Using SevenNet-l3i5 in SevenNet 0.13.0, we searched for the biaxial strain in the (001) plane giving a volume per atom of 21.872 Å³ for MgZnS2 (P-4m2), to within 0.020 Å³. The available runs covered -0.75, 0, +0.75 and +1.5 % and no other settings.

The search began at 0 %, with a result of 21.654 Å³. +0.75 % came next and gave 21.768 Å³. It was chosen because the value had been too low and stretching a crystal usually gives it more volume. From a straight line through the last two points, the target lay at about +1.43 %. The run at +1.5 %, the nearest setting, gave 21.877 Å³. This met the target of 21.872 Å³ within the tolerance after three runs in total.